Let's search 9 gallium vacancies for one whose defect formation energy comes to 2.55 eV, within 0.20 eV, calculating one candidate at a time with MACE-MPA-0 in MACE 0.3.16.

From earlier calculations we already know the outward shift of the neighbours of each candidate:

| candidate | crystal structure | defect | mean outward shift of neighbours (Å) |
|---|---|---|---|
| SrGa2H2 | P-3m1 | Ga vacancy, cell of 39 atoms | 0.328 |
| Al2Ga4InSb7 | Cm | Ga vacancy (site 4 of 4), cell of 27 atoms | -0.269 |
| GaIn2As3 | I-4m2 | Ga vacancy, cell of 29 atoms | -0.173 |
| AlGa5As6 | P3m1 | Ga vacancy (site 2 of 5), cell of 35 atoms | -0.240 |
| Ga5In3Sb8 | Pm | Ga vacancy (site 3 of 5), cell of 31 atoms | -0.250 |
| AlGa4AsP4 | Cm | Ga vacancy (site 3 of 4), cell of 29 atoms | -0.121 |
| GaInCu2O4 | P-3m1 | Ga vacancy, cell of 31 atoms | 0.207 |
| AlGa5N6 | P31m | Ga vacancy (site 2 of 2), cell of 35 atoms | 0.199 |
| Ga3AsP2 | Imm2 | Ga vacancy (next to 1 As and 3 P), cell of 29 atoms | -0.156 |

Here is what guides the choice: among gallium vacancies, a larger outward shift of the neighbours mostly goes with a higher defect formation energy, going by earlier results. Starting with the Ga vacancy in GaInCu2O4, we get a defect formation energy of 5.65 eV. The result exceeds the target, and the search turns to a smaller outward shift of the neighbours. The choice is the Ga vacancy in GaIn2As3, at -0.173 Å, which yields 1.99 eV. If the change between the last two results were linear, the target would sit at an outward shift of the neighbours of about -0.115 Å. Among those left, the Ga vacancy in AlGa4AsP4 is closest at -0.121 Å. It gives 2.82 eV. A linear estimate from the last two results suggests an outward shift of the neighbours of roughly -0.138 Å. The nearest remaining candidate is the Ga vacancy in Ga3AsP2, with -0.156 Å, and it gives 2.68 eV. So this is the crystal we were looking for.